Problem: from 10 crystals of space group Cm that contain selenium, find a crystal with a transverse speed of sound of 1.58 km/s (tolerance 0.05 km/s). The transverse speed of sound is computed with Stillinger-Weber in LAMMPS 22 Jul 2025 for one candidate at a time. The following table gives the known mean atomic mass of every candidate.

| candidate | mean atomic mass (u) |
|---|---|
| Cd4Te2SeS | 102 |
| Zn5SeS4 | 53 |
| Cd5HgTe3Se3 | 115 |
| Zn6Cd2SeS7 | 58 |
| Cd3HgTe3Se | 125 |
| Cd5SeS4 | 77 |
| Cd2Hg3Te3Se2 | 137 |
| Hg4TeSe2S | 140 |
| Cd4HgTeSe4 | 109 |
| Hg5SeS4 | 121 |

For crystals of space group Cm that contain selenium, earlier results suggest that a higher mean atomic mass usually comes with a lower transverse speed of sound, so the choice follows that trend.

We start with Cd4Te2SeS, which gives 2.11 km/s. Since the value exceeds the target, we turn to a crystal with a higher mean atomic mass, Hg4TeSe2S (140 u). Its result is 1.49 km/s. The last two points, taken on a straight line, give about 134 u as the mean atomic mass for the target. The nearest remaining crystal is Cd2Hg3Te3Se2, at 137 u, and it yields 1.60 km/s. The search ends here after three runs: this crystal meets the target.